Using r2SCAN in VASP 6.6.1, we searched for the strain along [100] under uniaxial stress at which the transverse strain of LaHfNO2 (I2_12_12_1) equalled 0.11 % within 0.02 %. Runs could be carried out only at -1, -0.5, +0.5 and +1 %, so the search was restricted to these settings.

The first run, at +1 %, gave -0.21 %. Given a value that was too low, and given that a crystal that is stretched in one direction usually shrinks across it, the search moved to +0.5 %. The calculation returned -0.11 %.

From the last two runs, a linear estimate put the target at about -0.60 %. The nearest setting we could use was -0.5 %. It gave 0.11 %. This was within the tolerance of the target, and the search ended after three runs.

The runs, in the order in which they were made, were as follows.

\begin{tabular}{lr}
\hline
strain (\%) & transverse strain (\%) \\
\hline
1 & -0.21 \\
0.5 & -0.11 \\
-0.5 & 0.11 \\
\hline
\end{tabular}